### Screening lead-doped crystals that contain arsenic for a wanted substitution energy

The aim is to find which of 8 lead-doped crystals that contain arsenic has a substitution energy of 0.95 eV, within 0.01 eV. The substitution energy is calculated for one candidate at a time with SevenNet-0 in SevenNet. For each candidate, the distance to the site's neighbours was already available from earlier calculations:

| candidate | crystal structure | defect | mean distance to neighbours (Å) |
|---|---|---|---|
| Ti2InFe4As | R-3m | Pb-doped, cell of 32 atoms | 2.814 |
| AlGaIn2As4 | R3m | Pb-doped, cell of 32 atoms | 2.771 |
| Al3Ga2AsP4 | R3m | Pb-doped, cell of 30 atoms | 2.679 |
| AlIn5As2P4 | Cm | Pb-doped, cell of 36 atoms | 2.735 |
| GaIn2As3 | P3m1 | Pb-doped, cell of 36 atoms | 2.851 |
| Zn2GeSnAs4 | I-4 | Pb-doped, cell of 40 atoms | 2.759 |
| In7As6P | R3 | Pb-doped, cell of 28 atoms | 2.817 |
| Ga2InAs2P | P3m1 | Pb-doped, cell of 24 atoms | 2.716 |

The next candidate was chosen using a trend from earlier results for lead-doped crystals that contain arsenic: a larger distance to the site's neighbours mostly goes with a lower substitution energy. The first candidate is Pb-doped In7As6P, and its substitution energy comes out as 0.61 eV. Too low, so a crystal with a smaller distance to the site's neighbours is tried: Pb-doped AlGaIn2As4, at 2.771 Å, which gives 0.94 eV. This crystal is therefore the one the search was looking for.